Locating the pressure that yields a desired longitudinal speed of sound for ZnO (zinc blende)

The aim is a longitudinal speed of sound of 5.926 km/s (tolerance 0.008 km/s) for ZnO (zinc blende), to be reached by varying the pressure. Calculations use PBEsol in Quantum ESPRESSO 7.5. No setting other than 0, 1.5, 3 and 6 GPa can be sampled.

We start at 0 GPa and obtain 5.887 km/s. The opening run at the edge of the range produced a value that is too low. With one side excluded, the search continues at 1.5 GPa, which yields 5.930 km/s. The search is complete after two runs, since this value matches the target within the tolerance.